**Finding a target mean nearest-neighbour distance among crystals that contain oxygen**

This page records a search among 10 crystals that contain oxygen for a mean nearest-neighbour distance of 2.135 Å, within 0.010 Å. Each candidate is calculated in turn with MACE-MPA-0 in MACE.

The candidates are listed with their known mean atomic mass.

\begin{tabular}{lr}
\hline
candidate & mean atomic mass (u) \\
\hline
LuBiO4 (I4\_1/a) & 75 \\
LaYAl2O6 (P3m1) & 38 \\
NaLaTi2O6 (Fm-3m) & 35 \\
Sr2VInO6 (Fm-3m) & 44 \\
KTaO3 (Fd-3m) & 54 \\
Si3GeO8 (P3) & 24 \\
Ba2BiAsO6 (Fm-3m) & 65 \\
MgHgSi2O6 (R3) & 38 \\
LaScIn2O6 (P-6m2) & 51 \\
HfRuSn2O6 (I4/m) & 61 \\
\hline
\end{tabular}

For crystals that contain oxygen, earlier results indicate that the mean nearest-neighbour distance is mostly larger when the mean atomic mass is higher. This trend was applied when selecting candidates. For MgHgSi2O6, the first candidate, a mean nearest-neighbour distance of 1.869 Å is calculated. Since the value is too low, a higher mean atomic mass is looked for. HfRuSn2O6 (61 u) is chosen and gives 2.132 Å. The search is complete at this point. The crystal sought is this one, found after two runs.